### Adjusting biaxial strain in the (0001) plane to obtain a given elastic constant C44 for InAlN2 (R-3m)

Aim: the biaxial strain in the (0001) plane that brings the elastic constant C44 of InAlN2 (R-3m) to 115 GPa, within 1 GPa. Method: PBEsol in Quantum ESPRESSO. The protocol allows runs at -1, 0, +1 and +2 % and at no other settings.

The first run, at 0 %, gives 122 GPa. With the value above the target and only one run done, I probe at -1 %. The result is 125 GPa. From a straight line through the last two results, I expect the target near +2.3 %. At +2 %, the nearest setting I can use, the result is 115 GPa. This is within the tolerance, so I stop here.